The aim was to identify, among 9 films that contain titanium, a crystal whose ionisation energy equals 6.307 eV to within 0.080 eV. Calculations at the LDA level were run with CP2K 2026.2 for one candidate at a time.

The mean nearest-neighbour distance of each candidate is known from earlier calculations and is listed below.

```
candidate,crystal structure,film,mean nearest-neighbour distance (Å)
Ti2C(001),Fd-3m,4.3 Å,2.061
TiSnS4(110),–,"8 Å, S at the surface",2.364
Ti3Sn3Se2S10(110),–,"8 Å, Se at the surface",2.383
Ti2SO3(101),–,"10 Å, S at the surface",1.887
TiSnO4(010),Cmmm,10.0 Å,1.943
Ti3SeO5(001),–,"14 Å, Se at the surface",1.876
Ti3Sn3Te2S10(110),–,"8 Å, Te at the surface",2.399
ZrTiO4(001),P2/c,5.2 Å,1.895
KLaTi2O6(100),I-42m,5.5 Å,1.954
```

Earlier results for films that contain titanium show that those with a larger mean nearest-neighbour distance mostly have a lower ionisation energy. This is used to guide the choice of candidates.

1. The first candidate was TiSnS4(110), for which an ionisation energy of 6.198 eV was obtained.
2. The value falls short of the target. Accordingly, Ti2C(001), whose mean nearest-neighbour distance is smaller at 2.061 Å, was calculated next and yielded 3.951 eV.
3. Contrary to the rule of thumb, the result for Ti2C(001) departed from the target. The mean nearest-neighbour distance alone is thus insufficient as a guide, and the search was continued. A result below the target was obtained, so Ti3SeO5(001) was selected, having a smaller mean nearest-neighbour distance of 1.876 Å. The calculation gave 6.650 eV.
4. A linear estimate from the last two results indicated a mean nearest-neighbour distance of about 1.900 Å. The nearest remaining candidate, ZrTiO4(001) (1.895 Å), yielded 6.347 eV.

The target of 6.307 eV is thus met within the tolerance, and the search is concluded after four runs.